How the reflectance at 589 nm of AlAg2BS4 (I-4) responds to share of Ag replaced by Na

The aim is to find the share of Ag replaced by Na at which the reflectance at 589 nm of AlAg2BS4 (I-4) reaches 14.7 %, within 0.3 %. Calculations with EV93 in VASP 6.6.1 answer this. All calculations start from structures that PBEsol had already relaxed. Calculations could be carried out at 0, 25, 50, 75 and 100 % and at no other settings.

The starting point is 75 %. It gives 16.5 %.
The target is lower than this. A second point at 25 % is taken to find the direction. It returns 19.5 %.
The direction of the last step was wrong. A run at 100 %, on the other side, yields 14.7 %.
The result is within the tolerance. No further runs are needed.